### Finding the strain along [100] under uniaxial stress that gives TaWMo (Fmm2) the Fermi velocity we want

Here we're looking for the strain along [100] under uniaxial stress that gives TaWMo (Fmm2) a Fermi velocity of 7.640 ×10⁵ m/s, within 0.030 ×10⁵ m/s. The calculations are done with PBE in VASP. The runs are limited to -3, -1.5, 0, +1.5 and +3 %, with nothing in between.

Our first run is at 0 %, and it comes out at 7.450 ×10⁵ m/s. We're under the target. To see which way things go, we try +3 %, and that gives 7.093 ×10⁵ m/s. If you draw a straight line through the last two points, it reaches the target near -1.6 %. So we go to -1.5 %, the closest available, and get 7.576 ×10⁵ m/s. We're getting closer, but we need to go further. At -3 % we get 7.645 ×10⁵ m/s. That lands inside the tolerance around the target of 7.640 ×10⁵ m/s, so we stop. For the record, interpolation between the runs puts exactly 7.640 ×10⁵ m/s at about -2.89 %.